### Reaching a target Debye temperature in Mg2Si (antifluorite) by varying the share of Si replaced by Ge

The question: at which share of Si replaced by Ge does the Debye temperature of Mg2Si (antifluorite) reach 567.21 K, within 6.00 K? Calculations with PBEsol in Quantum ESPRESSO answer it. Runs are available only at 0, 25, 50 and 75 %.

The first run, at 75 %, gives 458.20 K.
The search starts at the edge of the range of settings. That first value is already too low. So every remaining candidate lies on one side. Next comes 25 %. The result is 517.75 K.
We moved in the right direction, but too little. The next setting, 0 %, goes further. The result is 571.34 K.
The target was 567.21 K. This result lies within the tolerance, so we stop after three runs.
To hit exactly 567.21 K, interpolation suggests a setting of about 1.9 %.